A Debye temperature of 405.8 K, within 20.0 K, is the target for a search among 8 crystals of space group Amm2. Each candidate is calculated in turn with PET-OMat-S in UPET 0.3.1. For every candidate, the mean atomic mass is available in advance, as listed here.

```
candidate    mean atomic mass (u)
TiW2CN2                      75.9
Si5Sn3                       62.1
Al4PN3                       22.6
Ni3Ru7                       88.4
Ni2Pt4SiGe2                 119.0
GaIn3BiAs3                  106.0
ZrTiVSi3                     45.7
Zr2CoAg                      87.3
```

The choice is guided by earlier results for crystals of space group Amm2, in which a higher mean atomic mass mostly came with a lower Debye temperature.

A value of 602.6 K is calculated for the first candidate, TiW2CN2.

As the last value lies above the target, GaIn3BiAs3, with a higher mean atomic mass of 106.0 u, follows. It yields 193.6 K.

By linear estimate, the target corresponds to a mean atomic mass of about 90.4 u. The next candidate is therefore Ni3Ru7, whose mean atomic mass is 88.4 u. It gives 474.8 K.

The search is closed without a match. A mean atomic mass between 88.4 u and 106.0 u is called for by the results and the search rule, but none of the untried candidates lies in that interval. The nearest value was found for Ni3Ru7 (474.8 K).